A crystal with a chosen band gap among crystals that contain germanium

Among 9 crystals that contain germanium, one with a band gap of 0.8 eV is sought. The tolerance is 0.2 eV. Candidates are calculated one after the other with HSE06@PBE in GPAW 26.7.0. All structures had first been relaxed with PBEsol.

Each candidate's mean atomic mass is given in the following table.

| candidate | mean atomic mass (u) |
|---|---|
| Si22GeSn (P1) | 33.7 |
| In2GeSnO6 (R3) | 51.7 |
| SiGe2CN4O2 (P1) | 27.3 |
| Cs2GeSnI6 (P4/m) | 121.9 |
| Mg4HfGeO8 (P3m1) | 34.0 |
| Li4Cd2SiGeO8 (Pm) | 30.1 |
| GeTe2O6 (P2_1/c) | 47.1 |
| HfSi5Ge6 (C2) | 62.9 |
| YTaGe2O8 (I-4) | 45.3 |

The candidates are crystals that contain germanium. For such crystals that contain germanium, earlier results link a higher mean atomic mass with a smaller band gap in most cases. The choice relies on this link.

1. First candidate: Si22GeSn. The calculation gives 1.1 eV.
2. This lies above the target. The search moves to a higher mean atomic mass. The candidate is Mg4HfGeO8 (34.0 u), and it gives 5.2 eV.
3. Against the rule of thumb, Mg4HfGeO8 moved the value away from the target. The mean atomic mass does not settle everything. The search carries on. Since the result exceeds the target, the search turns to Cs2GeSnI6, whose mean atomic mass is higher, at 121.9 u. Its result is 0.7 eV.

That is the crystal looked for. No further candidates are needed.